At which biaxial strain in the (0001) plane does the minimum direct gap of Cd2SeS (P3m1) reach 1.05 eV, to within 0.01 eV? Calculations with r2SCAN in GPAW answer the question. The structures themselves come from an earlier relaxation with PBE. The available runs cover -3.6, -2.4, -1.2 and 0 % and nothing in between.

The first run, at −1.2 %, gives 1.09 eV.

To see which way the value moves after a first result that is too high, we add a run at 0 % and obtain 1.11 eV.

The last two results, joined by a straight line, suggest about −3.6 %. At −3.6 %, the nearest setting on offer, the value is 0.98 eV.

The target lies between the results at −3.6 % and −1.2 %, so the next run goes to −2.4 %, between the two. It gives 1.04 eV.

This lies close enough to the target to end the search.

An interpolation between the runs places exactly 1.05 eV near −2.16 %.

Listed below, in order of execution, are the runs that the text has just walked through.

| strain (%) | minimum direct gap (eV) |
|---|---|
| −1.2 | 1.09 |
| 0 | 1.11 |
| −3.6 | 0.98 |
| −2.4 | 1.04 |